At which share of Al replaced by In does the volume per atom of AlP (zinc blende) come to 25.493 Å³, within 0.600 Å³? We answer this with GFN1-xTB calculations in tblite. We can run the calculation at 0, 25, 50 and 100 %, and at no other setting.

We start at 50 %. The result is 23.752 Å³.

Too low. A single run cannot show the direction. The next run is at 100 %. It yields 26.663 Å³.

The target 25.493 Å³ lies between the results for 50 % and 100 %. No setting exists between these two. Neither result is within the tolerance. The best available is 100 %, giving 26.663 Å³. A line through both results meets the target at roughly 80 %.